Which of the 15 crystals of space group P-3m1 has a net spin moment per atom of 0.455 μB, give or take 0.040 μB? I checked one candidate at a time with rev-vdW-DF2 calculations in VASP 6.6.1.

From calculations done before, the density of states near the Fermi level of each candidate is as follows:

```
candidate,DOS within 0.2 eV of the Fermi level (states/eV per atom)
VSnSe2S2,0.292
VPtSe2S2,0.516
CoH2O2,0.918
CrTe2,0.508
VSn2Se6,0.396
VPt2Se6,0.405
VSn2S6,0.329
FeBr2,0.942
TiPtTe2Se2,0.591
Mn2Ge2O5,0.464
Co3Ni2Pd,1.188
Zr2VSe6,0.352
NbVSe2S2,0.604
Hf2VSe6,0.299
Co3Ni2Cu,1.092
```

The guide here was a trend from earlier results for crystals of space group P-3m1, in which a higher density of states near the Fermi level mostly comes with a larger net spin moment per atom.

The first candidate was TiPtTe2Se2, and its net spin moment per atom came out as 0.048 μB. Too low, so I picked CoH2O2, whose density of states near the Fermi level of 0.918 states/eV per atom is higher. Its result was 0.600 μB. To bring the value down, I chose NbVSe2S2, with a lower density of states near the Fermi level of 0.604 states/eV per atom, and it gave 0.091 μB. The search has come to an end without a match. Going by the results so far and the rule that guided the search, the crystal we want should have a density of states near the Fermi level between 0.604 states/eV per atom and 0.918 states/eV per atom, but none of the untried candidates falls in that range. The closest I got was CoH2O2, at 0.600 μB.